### Searching among crystals of four elements for a given volume per atom

I wanted to find out which of 14 crystals of four elements had a volume per atom of 15.84 Å³, within 0.20 Å³. The candidates were calculated one at a time with PBE+U in VASP. The table below gives the mean atomic mass of every candidate, which was known before the search.

```
candidate,structure,mean atomic mass (u)
CsZrMnF7,Cmcm,41.2
Na2Ca2V3O10,I4/mmm,25.8
Na4Co3BiO8,R-3m,37.9
LiYCo2F8,I422,30.5
Li2VZnF7,Imma,23.9
Li4FeAgO4,Aea2,25.5
K3NiCu2F9,P4/mmm,31.6
CaNiSi2O6,C2/c,25.1
Li3V2FeO6,P-1,22.9
FeAg2As2O7,Imma,44.5
ErFeGe2O7,C2/m,43.7
NaCoAs3O9,Cc,32.2
Zr2MnAu2F14,C2/m,47.2
K2InFeF6,Fm-3m,36.3
```

The choice was guided by earlier results for crystals of four elements, in which a higher mean atomic mass was mostly found together with a larger volume per atom.

1. The search began with ErFeGe2O7. Its volume per atom came out as 12.75 Å³.
2. This was too low, so a crystal with a higher mean atomic mass was chosen next: Zr2MnAu2F14, whose mean atomic mass was 47.2 u. It gave 15.94 Å³.

This was the crystal that was being looked for, so the search ended.